To find the share of Se replaced by Te that brings the volume per atom of PbSe (rock salt) to 28.466 Å³ (within 0.200 Å³), I ran a series of PBEsol calculations with GPAW. You can't pick an arbitrary value here. Runs are possible only at 0, 25, 50, 75 and 100 %.

I started at 50 %, which gives 30.786 Å³. Too high, but a single run doesn't show the trend. A second run at 0 % gives 28.338 Å³. That meets the target within the tolerance, and the search ends here. Between the runs, 28.466 Å³ itself would be hit at around 2.6 %.